We have been determining, by calculation with PBE in VASP, which share of N replaced by C gives HfTiN2 (P4/nmm) a lattice parameter a of 3.1380 Å to within 0.0010 Å. Our runs are restricted to 0, 6.25, 12.5 and 25 %, which means any answer must come from among these points.

Our starting point was 0 %, where the calculation gave 3.1272 Å. Since the first result was too low and had come from a setting at the edge of the range, every remaining candidate lay on a single side of it. The search moved to 12.5 %, and this run gave 3.1386 Å. That is close enough to the target of 3.1380 Å, and no further runs were needed.